The task is to find which of 12 crystals that contain oxygen has a maximum zone-centre phonon frequency without LO shift of 1084 cm⁻¹, within 20 cm⁻¹. The maximum zone-centre phonon frequency without LO shift is calculated for one candidate at a time with PBEsol in the unnamed code. Earlier calculations give the mean nearest-neighbour distance of each candidate, listed below.

```
candidate	structure	mean nearest-neighbour distance (Å)
CeSO	half-Heusler	2.61
ScVO4	I4_1/amd	1.77
SiGeSn2O8	Cmm2	1.87
LuTa3O9	Pnma	1.99
HfSeO	half-Heusler	2.55
ScNbO4	I-4m2	1.99
Ca2In2O5	I4/mmm	2.20
MgZn2O3	Cmc2_1	1.97
LiCu7O4	C2/m	1.82
PbO2	Pnnm	2.17
LaClO	P4/nmm	2.61
Cr3PO7	R3m	1.72
```

Earlier results for crystals that contain oxygen show that those with a larger mean nearest-neighbour distance mostly have a lower maximum zone-centre phonon frequency without LO shift. The search uses this to choose the next candidate.

First calculated is ScVO4. Its maximum zone-centre phonon frequency without LO shift comes out as 923 cm⁻¹. With the value too low, Cr3PO7 follows, with a smaller mean nearest-neighbour distance of 1.72 Å. It yields 1075 cm⁻¹. That is within the tolerance, which ends the search with this crystal.